## Matching a wanted band gap across crystals of two elements

Which of 11 crystals of two elements has a band gap of 5.319 eV, within 0.300 eV? We calculate the band gap for one candidate at a time, with HSE06+D4 in the unnamed plane-wave code. Before these calculations we relax all structures with PBE. For all candidates the mean atomic mass is known in advance. Here it is:

| candidate | structure | mean atomic mass (u) |
|---|---|---|
| InN | wurtzite | 64.4 |
| InSb | NiAs type | 118.3 |
| Au2S | Cmcm | 142.0 |
| InSb | I-4m2 | 118.3 |
| Li2S | P6_3/mmc | 15.3 |
| BN | wurtzite | 12.4 |
| RbCl | rock salt | 60.5 |
| SiO2 | rutile | 20.0 |
| InSb | Immm | 118.3 |
| RbBr | rock salt | 82.7 |
| ZnO | rock salt | 40.7 |

Among crystals of two elements, a higher mean atomic mass mostly goes with a smaller band gap, as earlier results show. This guides our next pick. The first candidate is SiO2. Its band gap comes out as 7.099 eV. Too high. RbCl has a higher mean atomic mass, 60.5 u. Its result is 6.118 eV. The linear estimate gives a mean atomic mass of about 93.5 u. Of the crystals left, RbBr lies nearest, at 82.7 u. We get 5.330 eV. That matches the target of 5.319 eV, and we stop here after three runs.